## Finding the thickness of a film with (0001) faces that gives W4Mo (R-3m) its target mean nearest-neighbour distance

The question for W4Mo (R-3m) is at which thickness of a film with (0001) faces its mean nearest-neighbour distance reaches 2.489 Å, within 0.009 Å. We are answering it with r2SCAN calculations in the unnamed plane-wave code. The available settings are 4.5, 9.1, 13.6 and 18.2 Å, and nothing in between can be run.

Starting from 13.6 Å, we get 2.638 Å.

Since the value is too high and one run can't show the direction, we checked 9.1 Å as well, which gives 2.579 Å.

Right direction, not far enough yet. Going on to 4.5 Å, we get 2.484 Å.

That is within the tolerance, so the search ends here after three runs.